Finding a crystal with a chosen substitution energy among lead-doped crystals that contain antimony

Which of 12 lead-doped crystals that contain antimony has a substitution energy of 0.8 eV, within 0.1 eV? To find out, I calculated the substitution energy for one candidate at a time. I used r2SCAN in VASP. The table below lists the change in volume per atom of each candidate. These values come from earlier calculations.

```
candidate    crystal structure                      defect  change in volume (%)
MgNi2Sb                Heusler  Pb-doped, cell of 32 atoms                  0.76
AlIn2Sb3                 I-4m2  Pb-doped, cell of 30 atoms                  2.64
Ga4Sb3P                  P-43m  Pb-doped, cell of 32 atoms                  2.67
Bi2SbSe3                 P-3m1  Pb-doped, cell of 24 atoms                  1.09
AlGa2In2Sb5               Imm2  Pb-doped, cell of 30 atoms                  2.74
PdSbS                    P2_13  Pb-doped, cell of 24 atoms                  0.25
Ga2SbP                    P3m1  Pb-doped, cell of 36 atoms                  2.44
Al3BiSbAs                 P3m1  Pb-doped, cell of 24 atoms                  3.15
AlGaSbAs                   R3m  Pb-doped, cell of 28 atoms                  2.91
Ga2InBi2Sb                P3m1  Pb-doped, cell of 24 atoms                  3.16
InAlSb2                    R3m  Pb-doped, cell of 28 atoms                  2.63
Al4GaSb2As3               Imm2  Pb-doped, cell of 30 atoms                  2.69
```

Among lead-doped crystals that contain antimony, a larger change in volume per atom mostly goes with a higher substitution energy. This is known from earlier results. It helps us choose the next candidate.

First, Pb-doped Al3BiSbAs is calculated. The result is 1.5 eV. This is too high. The next choice is Pb-doped Ga2SbP, which has a smaller change in volume per atom of 2.44 %. Its result is 1.2 eV. The value lies above the target. A crystal with a smaller change in volume per atom is therefore next. This is Pb-doped MgNi2Sb, at 0.76 %. The result is 0.8 eV. This crystal meets the target. No further candidates need to be checked.